Determination of the share of Ti replaced by Nb that gave ZrTi2 (P-6m2) the wanted lattice parameter c

Calculations with PET-OMAD-S in UPET 0.3.1 were run to find the share of Ti replaced by Nb that brought the lattice parameter c of ZrTi2 (P-6m2) to 2.8001 Å within 0.0100 Å. The calculations could be set up at 0, 25, 50, 75 and 100 % and at no other settings.

At 75 %, the initial run yielded 2.7476 Å. The result fell short of the target, and a single run did not show which way to go. A second run at 100 % gave 2.7462 Å. That step was in the wrong direction. A run at 25 % on the opposite side followed and returned 2.8426 Å. The last two runs, joined by a straight line, indicated about 58 %. At 50 %, the closest available, the result was 2.7694 Å. Although 2.8001 Å fell between the results for 25 % and 50 %, neither was within the tolerance, and these two settings were adjacent. The closest run was 50 %, which gave 2.7694 Å. By linear interpolation, the target corresponded to about 40 %.